Goal: a longitudinal speed of sound of 5.46 km/s for ZnSiP2 (I-42d), within 0.06 km/s, by varying the share of P replaced by As. All runs use PBEsol in GPAW. Runs are possible only at 0, 25, 50, 75 and 100 %.

The first run, at 75 %, gives 5.65 km/s.

To find the direction from a result that is too high, a second run is made at 25 %, giving 6.44 km/s.

The direction was wrong. A run at 100 %, on the other side, gives 5.34 km/s.

The search ends without a match: the results for 75 % and 100 %, adjacent settings, lie on either side of 5.46 km/s, yet both miss the tolerance. 100 % comes closest, giving 5.34 km/s. Interpolating linearly between them gives about 90 %.

The table below lists all runs described above, in the order in which they were made.

| share replaced (%) | longitudinal speed of sound (km/s) |
|---|---|
| 75 | 5.65 |
| 25 | 6.44 |
| 100 | 5.34 |